Which of the 15 films with (100) faces has a minimum direct gap of 3.67 eV? A result within 0.10 eV is accepted, and the minimum direct gap is obtained for each candidate separately from LDA calculations in VASP.

The following values of the mean nearest-neighbour distance are available from earlier calculations.

```
candidate,crystal structure,film,mean nearest-neighbour distance (Å)
TiSnO4(100),I-4m2,3.8 Å,1.8881
Ba2Cu2O3(100),–,"13 Å, Ba at the surface",1.9576
Hf3Ti2O10(100),–,"9 Å, Ti at the surface",1.9619
Ag2HgSiTe4(100),I-42m,12.4 Å,2.5817
B3PN2(100),Imm2,8.3 Å,1.5893
Ga2InSb3(100),I-4m2,4.4 Å,2.6191
ZrTiO4(100),I-4m2,5.8 Å,1.8840
In3AsP2(100),Imm2,4.2 Å,2.4864
B3SbAs2(100),Imm2,6.9 Å,2.0497
GaInSb2(100),Pmn2_1,6.6 Å,2.6622
Al3As2P(100),I-4m2,5.9 Å,2.3864
ZrHfO4(100),Pmmn,3.5 Å,1.9705
Li3ICl2(100),I4/mmm,3.9 Å,2.4045
HfTiO4(100),P-42_1m,4.7 Å,1.8458
Zr2Hf3O10(100),–,"9 Å, Zr at the surface",2.0444
```

Among films with (100) faces, a larger mean nearest-neighbour distance has mostly been found to go with a smaller minimum direct gap. The choice of candidates is guided accordingly. Al3As2P(100) is calculated first. The result is 0.50 eV. Since the result falls short of the target, the next candidate should have a smaller mean nearest-neighbour distance. HfTiO4(100) is chosen (1.8458 Å), and 3.69 eV is obtained. Since the target of 3.67 eV is met within the tolerance, this crystal is taken as the answer.